Adjusting strain along [001] under uniaxial stress to reach a set volume per atom for Fe2Ni2PdPt3 (Pmm2)

At which strain along [001] under uniaxial stress does the volume per atom of Fe2Ni2PdPt3 (Pmm2) reach 13.743 Å³, within 0.004 Å³? This is answered with MACE-MPA-0 calculations in MACE 0.3.16. The accessible settings are limited to -2.4, -1.6, -0.8 and 0 %, and no intermediate values can be run.

At 0 %, the first run gives 13.802 Å³. Physically, stretching a crystal usually gives it more volume. The value so far being too high, the next run uses -0.8 % and produces 13.772 Å³.

From a linear estimate through the last two runs, the target lies near -1.57 %. The run at -1.6 %, the closest available, gives 13.745 Å³. The search is complete, since this value is within the tolerance.